Locating a given ionisation energy among films that contain antimony

Out of 12 films that contain antimony, the search looks for one with an ionisation energy of 4.697 eV ± 0.030 eV. Each candidate is calculated in turn with PBEsol in Quantum ESPRESSO 7.5.

The band gap of each candidate is known from earlier calculations and is listed below.

| candidate | crystal structure | film | band gap (eV) |
|---|---|---|---|
| IrSbTe(100) | Pca2_1 | 12.8 Å | 0.2 |
| Al3SbAsP(010) | Cm | 4.1 Å | 1.8 |
| CaCd2Sb2(0001) | – | 8 Å, Cd at the surface | 0.6 |
| Sb4Te3Se3(110) | P-1 | 7.0 Å | 0.7 |
| Ga4SbAs3(010) | Cm | 4.1 Å | 1.6 |
| AlIn4Sb5(100) | Imm2 | 6.9 Å | 0.1 |
| AlIn4Sb3As2(010) | Cm | 4.5 Å | 1.3 |
| AlBSbAs(11-20) | P3m1 | 3.8 Å | 0.7 |
| B5SbAs4(11-20) | R3m | 6.9 Å | 0.3 |
| Al3Ga3Sb2As3P(010) | Cm | 18.4 Å | 0.6 |
| In5Sb3As2(11-20) | R3m | 9.0 Å | 0.8 |
| Bi3SbTe5Se(010) | Cm | 4.3 Å | 1.2 |

The choice of candidate is guided by earlier results for films that contain antimony: where the band gap is larger, the ionisation energy is mostly higher as well.

Calculated first, Sb4Te3Se3(110) has an ionisation energy of 4.913 eV.

The value is above the target. Next comes a crystal with a smaller band gap: B5SbAs4(11-20), at 0.3 eV. Its result is 5.122 eV.

For B5SbAs4(11-20), the value departed from the target against expectation, which indicates that the band gap is not the only relevant factor. To bring the result down, a crystal with a smaller band gap is chosen, namely AlIn4Sb5(100) at 0.1 eV, and it yields 4.693 eV.

This crystal is the one that was sought, and the search ends here.